Finding the strain along [001] under uniaxial stress that gives TaC (rock salt) a chosen Drude plasma energy

For TaC (rock salt), we look for the strain along [001] under uniaxial stress that brings the Drude plasma energy to 8.023 eV, allowing a tolerance of 0.008 eV. Each run is a PBE calculation in VASP. Calculations can be run only at the settings 0, +1.2, +2.4 and +3.6 %.

A first run at 0 % gives a value of 8.190 eV.

Too high at the first, end-of-range setting. That leaves settings on one side only. The next, +2.4 %, gives 8.047 eV.

We moved in the right direction but did not go far enough. The next run is at +3.6 %, further on, and gives 8.005 eV.

At this point the search stops. The results for +2.4 % and +3.6 %, two adjacent settings, enclose the target of 8.023 eV, but neither is within the tolerance, and no setting lies between them. Of the two, +3.6 % comes closest with 8.005 eV. Interpolating linearly, one would expect the target near +3.1 %.